Using VASP 6.6.1 with PBE, we search for the share of V replaced by Cr at which the lattice parameter c of TaVC2 (P-6) equals 5.76 Å within 0.01 Å. The set of available settings is limited to 0, 33.3, 66.7 and 100 %.

The first calculation is made at 0 % and gives 5.88 Å. At the extreme setting the value is too high. With no setting further out to try, the search has to continue on the opposite side, and 33.3 % is the next candidate. Its result is 5.78 Å.

The last step went in the right direction but not far enough, so the next run is at 100 %. It gives 5.69 Å. With the target bracketed by the runs at 33.3 % and 100 %, the next choice is 66.7 %. This gives 5.72 Å. The search ends without a match. Settings 33.3 % and 66.7 % are neighbours and their results lie on either side of 5.76 Å, but both miss the tolerance. Of the two, 33.3 % comes closest with 5.78 Å. Joining the two results with a straight line gives an estimate of about 44 % for the target.